**Adjusting pressure to reach a target lattice parameter a for Ga2SbAs (P-4m2)**

Search over pressure for Ga2SbAs (P-4m2): the lattice parameter a should come to 4.1625 Å within 0.0020 Å. Calculations: PBEsol, GPAW. Only the settings 0, 0.5, 1 and 2 GPa are open for runs.

Starting at 0 GPa, the result is 4.1834 Å.

Current value: too high. It is known that pressure usually shortens the lattice parameters. This points to 1 GPa as the next setting, and it gives 4.1613 Å.

This is within the tolerance, so the search ends.

Exactly 4.1625 Å corresponds to about 0.946 GPa, by interpolation.